Which of the crystals of space group C2 that contain phosphorus has the wanted mean nearest-neighbour distance

Which of 11 crystals of space group C2 that contain phosphorus has a mean nearest-neighbour distance of 2.6771 Å, within 0.0300 Å? The mean nearest-neighbour distance is calculated with PBEsol in VASP 6.6.1, one candidate at a time.

For every candidate the mean atomic mass is known in advance:

```
candidate	mean atomic mass (u)
AuSbP2O7	44.8
Hf3Si3P8	62.0
Al3Ga6InSb2P12	51.2
LuSbP	109.2
MnCrP8	35.5
AuBiP2O7	52.7
Sc2In2P3F3	46.9
Pb2P2S7	63.7
AuAsP2O7	40.5
AlGa2As2P	57.9
AlGa2In3P6	58.1
```

Earlier results for crystals of space group C2 that contain phosphorus suggest that a higher mean atomic mass usually comes with a larger mean nearest-neighbour distance. The search uses this.

First: AlGa2As2P. Result: 2.3959 Å. That is too low, so the next candidate has a higher mean atomic mass: Pb2P2S7, at 63.7 u. It gives 2.1860 Å. Pb2P2S7 goes against the rule of thumb: its result lies further from the target. The mean atomic mass alone does not decide. The search goes on. Since the value is too low, LuSbP is tried next for its higher mean atomic mass of 109.2 u. It gives 2.6946 Å. The result lies within the tolerance, so this is the crystal being sought.